# Screening crystals with the rutile structure by density

The aim is to find, among 8 crystals with the rutile structure, one with a density of 11.7 g/cm³, give or take 0.2 g/cm³. Candidates are calculated one by one with r2SCAN+D3(BJ)-ATM in the unnamed plane-wave code. Here is the mean atomic mass of every candidate, which is known beforehand.

```
candidate  mean atomic mass (u)
HfO2                      70.16
MgH2                       8.77
RuO2                      44.36
GeO2                      34.88
IrO2                      74.74
SnO2                      50.24
VO2                       27.65
SiO2                      20.03
```

Earlier results for crystals with the rutile structure show that those with a higher mean atomic mass mostly have a higher density, which helps guide the choice.

The first candidate is SnO2, with a density of 6.9 g/cm³. The result is below the target. Moving to a higher mean atomic mass, we try IrO2 (74.74 u), which gives 11.7 g/cm³. This crystal meets the target, so the search is done.